# Selecting among crystals of space group P3m1 that contain sulfur by their maximum zone-centre phonon frequency without LO shift

Which of 12 crystals of space group P3m1 that contain sulfur has a maximum zone-centre phonon frequency without LO shift of 281.8 cm⁻¹, within 7.0 cm⁻¹? The maximum zone-centre phonon frequency without LO shift was calculated for one candidate at a time with r2SCAN in the unnamed plane-wave code. Earlier calculations provide the bulk modulus for every candidate, as given in the following table.

```
candidate   bulk modulus (GPa)
Hg3TeS2                   49.6
Zn2CdHgS4                 66.1
Zn3TeS2                   64.9
Zn3TeSeS                  61.6
Zn2Hg2SeS3                62.3
MgCd5Se3S3                55.3
AlAgS2                    84.8
BeCd5Se3S3                58.1
ZnCd5Se3S3                57.5
Hg3TeSeS                  47.4
Cd3TeSeS                  48.8
AgGaS2                    81.8
```

Within crystals of space group P3m1 that contain sulfur, the bulk modulus and the maximum zone-centre phonon frequency without LO shift have mostly risen together in earlier results, those with a higher bulk modulus having a higher maximum zone-centre phonon frequency without LO shift. The next candidate is chosen accordingly. A first calculation on AgGaS2 yields 367.2 cm⁻¹. The next candidate is Zn3TeS2, selected for its lower bulk modulus of 64.9 GPa, since the previous value was too high. Its result is 331.1 cm⁻¹. As the result exceeds the target, the search moves to a lower bulk modulus. The next candidate, BeCd5Se3S3 (58.1 GPa), yields 594.9 cm⁻¹. With BeCd5Se3S3, the result departed from the target despite the rule of thumb. Other factors besides the bulk modulus evidently play a part, and the search goes on. To lower the result, a candidate with a lower bulk modulus is needed. Hg3TeSeS, at 47.4 GPa, gives 260.2 cm⁻¹. Linear estimate from the last two points: target at a bulk modulus of about 48.1 GPa. Closest remaining candidate: Cd3TeSeS, at 48.8 GPa. Result: 283.5 cm⁻¹. This crystal meets the target within the tolerance and is the one sought.